**Memo: pressure needed to reach a target lattice parameter b for Ta2NbAl12W (Pmmm)**

The task is to locate the pressure at which Ta2NbAl12W (Pmmm) reaches a lattice parameter b of 7.351 Å, with a tolerance of 0.010 Å. Calculations were done with PET-MAD-S 1.6 in UPET 0.3.1. Only the following settings can be checked: 0, 5, 10 and 20 GPa.

First, at 5 GPa: 7.559 Å.

The value so far is too high. Since pressure usually shortens the lattice parameters, the next run moves to 20 GPa, which gives 7.354 Å.

That is within tolerance of the target, so the search stops here.